Using PBE in Quantum ESPRESSO, we calculate the maximum zone-centre phonon frequency without LO shift of 14 crystals of three elements one by one until we find a value within 30 cm⁻¹ of 1100 cm⁻¹.

The mean nearest-neighbour distances of the candidates, known from earlier calculations, are as follows:

| candidate | structure | mean nearest-neighbour distance (Å) |
|---|---|---|
| B2PN | P3m1 | 1.70 |
| SiPb2O4 | I4/mmm | 2.05 |
| PbIBr | P4/nmm | 3.31 |
| CsCaBr3 | P6_3/mmc | 3.12 |
| ZrPtSn | half-Heusler | 2.78 |
| AlPO4 | I-4 | 1.57 |
| Zn2TeS | P-4m2 | 2.47 |
| PbClF | P4/nmm | 2.75 |
| NiMoSi | half-Heusler | 2.43 |
| Sc4AlN5 | C2/m | 2.19 |
| TaAlO4 | Cmmm | 1.96 |
| YIn2N3 | P-3m1 | 2.39 |
| Sc3GaN4 | P-6m2 | 2.11 |
| Sr2PdO3 | Immm | 2.19 |

We rely on a trend seen earlier for crystals of three elements: where the mean nearest-neighbour distance is larger, the maximum zone-centre phonon frequency without LO shift is mostly lower. This helps decide which candidate comes next. Starting with CsCaBr3, we obtain 265 cm⁻¹. The result falls short, so we pick B2PN, with a smaller mean nearest-neighbour distance of 1.70 Å. Its result is 953 cm⁻¹. Too low. We move to a crystal with a smaller mean nearest-neighbour distance, namely AlPO4 (1.57 Å), which gives 1079 cm⁻¹. This crystal falls within the tolerance of the target, so the search ends with it.